Among 11 sheets that contain oxygen, we seek an ionisation energy of 10.23 eV, within 0.20 eV. Each trial is one PBE0@PBE calculation in GPAW. The geometries come from an earlier relaxation with another method, PBE+D3(BJ).

From earlier calculations, the candidates have the following values of band gap.

```
candidate          form  band gap (eV)
SnPbO2         2 layers          2.492
AlOF           2 layers          8.153
Mg2H2O3        3 layers          4.995
ZrMo2O8    single layer          5.753
IO3            2 layers          4.061
YIO            2 layers          5.277
SnO            2 layers          3.494
PtO2           4 layers          3.638
CdMoTeO6   single layer          5.458
LiIO4          5 layers          4.487
Na2SnH6O6      2 layers          6.213
```

Earlier results for sheets that contain oxygen show that a larger band gap mostly goes with a higher ionisation energy. This guides the choice. We start with IO3: 9.60 eV. The result is below the target, so we move to a larger band gap and take LiIO4, at 4.487 eV. Result: 10.31 eV. The search ends here: this crystal is the one sought, after two runs.